Finding a wanted maximum zone-centre phonon frequency without LO shift among crystals that contain tin

The task is to find which of 14 crystals that contain tin has a maximum zone-centre phonon frequency without LO shift of 272.9 cm⁻¹, within 20.0 cm⁻¹. The maximum zone-centre phonon frequency without LO shift is calculated for one candidate at a time, with r2SCAN+rVV10 in the unnamed code.

Each candidate already has a calculated mean nearest-neighbour distance. The values are as follows.

| candidate | mean nearest-neighbour distance (Å) |
|---|---|
| La2SnPbO6 (R-3) | 2.1699 |
| WSnTeS3 (P2_1/m) | 2.5009 |
| TiSnSeS3 (P3m1) | 2.5170 |
| SrSnO2 (P4mm) | 2.2465 |
| CuSnO2 (P4mm) | 1.9976 |
| TiSnS4 (P2/m) | 2.4715 |
| NbSnS4 (P-3m1) | 2.5214 |
| SnSe (Pnma) | 2.7552 |
| ZnSn3O4 (I4mm) | 2.0749 |
| Sn2SeS (Pmn2_1) | 2.6871 |
| HfAl2SnO6 (P4/mmm) | 1.9732 |
| Ti2ZnSn (Pmmm) | 2.7725 |
| TiSnSe2S2 (P3m1) | 2.5461 |
| Ge3SnTe2Se2 (Pm) | 2.6746 |

Earlier results for crystals that contain tin show a trend. Those with a larger mean nearest-neighbour distance mostly have a lower maximum zone-centre phonon frequency without LO shift. This guides the choice. The rule applies only to crystals that contain tin.

A first calculation for ZnSn3O4 gives 588.3 cm⁻¹.

This lies above the target. The search moves to a larger mean nearest-neighbour distance. The candidate is TiSnSe2S2 (2.5461 Å), and it gives 346.9 cm⁻¹.

The last two results suggest, on a straight line, a mean nearest-neighbour distance of about 2.6905 Å. The nearest candidate still open is Sn2SeS (2.6871 Å). Its result is 265.4 cm⁻¹.

It matches the target of 272.9 cm⁻¹. The search stops after three runs.